Searching films with (010) faces for a target minimum direct gap

This protocol describes a search through 10 films with (010) faces for a minimum direct gap of 5.26 eV, within 0.10 eV. The candidates are calculated one by one with VASP at the PBE level. The following table gives, for each candidate, the mean nearest-neighbour distance as found in earlier calculations.

```
candidate         crystal structure    film  mean nearest-neighbour distance (Å)
Si4GeC(010)                      Cm   3.6 Å                               1.9890
ZnBi(010)                      Pbca   4.1 Å                               2.6417
K2TaAgS4(010)                  Fddd  10.1 Å                               2.5455
Cd3HgSe2S2(010)                  Cm   6.5 Å                               2.5545
Al2O3(010)                     Pnnm  14.6 Å                               1.7247
Zn2CdO3(010)                   Imm2  15.3 Å                               2.0060
Zn2Hg3Te4Se(010)                 Cm   9.0 Å                               2.6416
LaSi(010)                      Pnma   4.0 Å                               2.6939
NaLiCl2O8(010)                 Amm2   3.4 Å                               1.5940
ScGaN2(010)                    Pmmn   9.0 Å                               2.1517
```

Earlier results for films with (010) faces show that those with a larger mean nearest-neighbour distance mostly have a smaller minimum direct gap. This guides the choice of the next candidate.

The first candidate is Zn2CdO3(010). Its minimum direct gap comes out as 0.60 eV. Too low. The next candidate should have a smaller mean nearest-neighbour distance, so we take NaLiCl2O8(010), whose mean nearest-neighbour distance is 1.5940 Å. Result: 5.25 eV. The search is complete: this is the crystal we were after, found after two runs.